The goal is a band gap of 4.52 eV, within 0.20 eV, among 14 crystals of space group C2/m. The candidates are calculated one by one with MS2 in VASP 6.6.1. These calculations start from structures that had already been relaxed with PBEsol.

For guidance, the table below gives the known mean atomic mass of each candidate.

```json
[
  {"candidate": "Nb2W5", "mean atomic mass (u)": 157.9},
  {"candidate": "Lu2Si2O7", "mean atomic mass (u)": 47.1},
  {"candidate": "Y2Si2O7", "mean atomic mass (u)": 31.5},
  {"candidate": "Hf3GeO8", "mean atomic mass (u)": 61.3},
  {"candidate": "NaIn2AgS4", "mean atomic mass (u)": 61.1},
  {"candidate": "Si3GeO8", "mean atomic mass (u)": 23.7},
  {"candidate": "ZrW5N6", "mean atomic mass (u)": 91.2},
  {"candidate": "GeSn3O8", "mean atomic mass (u)": 46.4},
  {"candidate": "TiW5N6", "mean atomic mass (u)": 87.6},
  {"candidate": "Hf2Nb3C2N3", "mean atomic mass (u)": 70.2},
  {"candidate": "ZrTi5N6", "mean atomic mass (u)": 34.6},
  {"candidate": "Ba2LaAg5S6", "mean atomic mass (u)": 81.8},
  {"candidate": "LiCrS2", "mean atomic mass (u)": 30.8},
  {"candidate": "Zr2Hf5C7", "mean atomic mass (u)": 82.8}
]
```

For crystals of space group C2/m, earlier results suggest that the mean atomic mass and the band gap mostly move in opposite directions, so those with a higher mean atomic mass tend to have a smaller band gap. This guides the choice.

For ZrTi5N6, the first candidate, the calculation yields 0.00 eV. Below target. A candidate with a lower mean atomic mass is taken: Si3GeO8, mean atomic mass = 23.7 u, giving 4.47 eV. The calculation for Si3GeO8 gives 4.47 eV, which meets the target of 4.52 eV. In total, two runs were needed.